The aim of this numerical experiment is to find, among 13 crystals of space group Cm that contain sulfur, one whose band gap is 0.7 eV within 0.1 eV. The band gap is calculated with r2SCAN in GPAW, one candidate at a time. The table below gives the known mean atomic mass of all candidates.

```
candidate     mean atomic mass (u)
Cd6Se5S                      91.78
Cd5SeS4                      76.93
Zn4Te3S                      84.55
TiSn3Te3SeS4                 82.83
MgCd5S6                      64.89
Hf2Ti2SeS7                   63.01
Zr2Si2SO7                    31.89
GaCuHg2Se3S                 100.43
Ge3Sn2Te3S2                  90.22
Hg4TeSeS2                   134.13
Sc2Ge2Te4S                   86.40
Ge2Bi2S5                     80.39
MgZnCd2S4                    55.34
```

The choice of candidate follows a trend seen in earlier results for crystals of space group Cm that contain sulfur: where the mean atomic mass is higher, the band gap is mostly smaller.

1. We begin with TiSn3Te3SeS4, and the calculation gives 0.0 eV.
2. Because the last result is too low, we move to MgCd5S6, whose mean atomic mass of 64.89 u is lower. The calculation yields 1.9 eV.
3. From the last two results on a straight line, the target lies at about 76.22 u in mean atomic mass. The run on Cd5SeS4 (76.93 u) gives 1.3 eV.
4. This is too high, so the next candidate should have a higher mean atomic mass. We choose Ge2Bi2S5, whose mean atomic mass is 80.39 u, and obtain 0.7 eV.

This crystal thus meets the target within the tolerance, which concludes the search after four runs.